One candidate at a time, calculations with r2SCAN in GPAW 26.7.0 determine the minimum direct gap until one of 10 crystals that contain barium gives 3.029 eV within 0.100 eV. The geometries rest on a prior relaxation with PBE, a different method from the one used for the values. The following table lists the mean atomic mass of each candidate, which is already known.

```
candidate   structure  mean atomic mass (u)
BaSrSnPbO6       P3m1                 64.69
Ba2TaBiS6       Fm-3m                 85.70
BaHf2PbO6      P4/mmm                 79.75
Ba2ZrSnO6      P4/mmm                 58.06
BaCaZr2O6      P4/mmm                 45.59
BaLi2SnSe4      I-42m                 73.23
BaSrTi2O6          Pm                 41.67
Ba2HfS4        I4/mmm                 83.06
Ba2TiPbO6      P4/mmm                 62.57
Ba2NbAlO6       Fm-3m                 49.05
```

In earlier results for crystals that contain barium, the minimum direct gap is mostly smaller when the mean atomic mass is higher. The candidates are chosen with this in mind. The search starts with Ba2TaBiS6, whose minimum direct gap comes out at 1.421 eV. Too low. A candidate with a lower mean atomic mass follows, namely Ba2TiPbO6 at 62.57 u, and yields 1.355 eV. Contrary to the rule of thumb, the value for Ba2TiPbO6 lies further from the target, so other factors besides the mean atomic mass play a part. Since the value lies below the target, the search picks BaSrTi2O6, whose mean atomic mass of 41.67 u is lower. It gives 3.060 eV. This crystal is the one the search looks for, so the search stops here.